This section asks which strain along [0001] under uniaxial stress gives SiGe (P-3m1) a density of 3.836 g/cm³, within 0.005 g/cm³. Each run is a PBEsol calculation in Quantum ESPRESSO. The calculations are limited to a fixed set of settings, namely 0, +1.2, +2.4 and +3.6 %.

The search begins at +2.4 %, with a result of 3.865 g/cm³. It is well established that stretching a crystal usually lowers its density. With the current value too high, the sensible next choice is +3.6 %, and it yields 3.833 g/cm³. This meets the tolerance, and the search ends here, having taken two runs in total.